Which of 12 crystals of three elements has an effective hole mass of 0.7 mₑ, within 0.1 mₑ? Candidates are run in turn with LDA in VASP. Structures used here come from an earlier relaxation with PBE.

The minimum direct gap of each candidate is known from earlier calculations and is listed below.

```
candidate  structure  minimum direct gap (eV)
TiSi2O6         C222                    4.121
Al7As6P         Imm2                    1.343
Si7Ge8Sn          Cm                    0.309
SnSiO4        C222_1                    2.805
ZnCd4Se5        Imm2                    0.311
RbGeI3        P2_1/m                    2.460
Al3GaS6           R3                    1.938
TiSi3C4         P3m1                    1.285
MgBe3O4         P3m1                    4.581
Y2SO2          P-3m1                    3.136
Si3Se2O4          C2                    2.464
Na2SO           P31m                    1.363
```

In earlier results for crystals of three elements, minimum direct gaps and effective hole masses mostly moved in the same direction: a larger minimum direct gap, a larger effective hole mass. This trend guides the selection here.

First candidate: Al7As6P. Calculated effective hole mass: 0.4 mₑ. Below target. The next candidate, Al3GaS6, has a larger minimum direct gap of 1.938 eV and returns 0.7 mₑ. This crystal meets the target, and no further candidates need to be checked.